## Finding the share of Ti replaced by Zr that gives HfTiN2 (P2/m) a set shear modulus

The question is which share of Ti replaced by Zr brings the shear modulus of HfTiN2 (P2/m) to 140.46 GPa, within 0.60 GPa. Each run uses PET-OMat-S in UPET. Only the settings 0, 33.3, 66.7 and 100 % are available for runs.

A first calculation at 100 % yields 132.89 GPa. The first run used the extreme setting and gave a value that is too low, so only settings on one side remain. The next is 33.3 %, which gives 139.28 GPa. The last step went the right way but not far enough. At 0 %, further on, the result is 142.46 GPa. The search ends without a match. The target of 140.46 GPa falls between the results for 0 % and 33.3 %, both outside tolerance. 33.3 % comes closest with 139.28 GPa, and linear interpolation puts the target at about 21 %.

Run log, in the order the calculations were made:

```
share replaced (%)  shear modulus (GPa)
100                              132.89
33.3                             139.28
0                                142.46
```